**How a crystal with a target band gap is picked out from crystals of space group Cm**

Here it is shown how one of 15 crystals of space group Cm can be found with a band gap within 0.060 eV of 0.628 eV. Each calculation is made with RPBE in GPAW and covers a single candidate. A different method, PBEsol, had been used to relax the crystal structures before these calculations were made.

The mean atomic mass of each candidate is already known and is listed in the following table.

| candidate | mean atomic mass (u) |
|---|---|
| Ti4Ni2WMoSi8 | 50.83 |
| GaInN2 | 53.14 |
| Cs3Rb5O4 | 74.17 |
| ZnCdHg4S6 | 97.71 |
| Hf2TiVSi8 | 56.71 |
| TiTa2VSi8 | 57.12 |
| Cd2Hg2SeS3 | 100.14 |
| AlGaIn2O6 | 42.23 |
| Al3Ga5As4P4 | 53.32 |
| Mg3Cd3Se2S4 | 58.03 |
| AlGaIn2P4 | 56.28 |
| Al2GaB2N5 | 21.53 |
| Sn2Sb2Se5 | 97.31 |
| Ge2Sb2Te5 | 114.09 |
| Al2In4Sb2AsP3 | 77.05 |

In earlier results for crystals of space group Cm, crystals with a higher mean atomic mass mostly showed a smaller band gap. Candidates are therefore picked with this trend in mind.

First, AlGaIn2P4 is calculated, and a value of 1.388 eV is found.

The result lies above the target. For this reason Al2In4Sb2AsP3 is taken next, as its mean atomic mass is higher (77.05 u). A value of 0.387 eV is obtained.

The next candidate is chosen with a straight line through the last two results, which meets the target at a mean atomic mass of about 72.05 u. This is closest to Cs3Rb5O4 (74.17 u), which gives 0.653 eV.

Since the result is close enough to the target, 0.628 eV, this crystal is taken as the answer.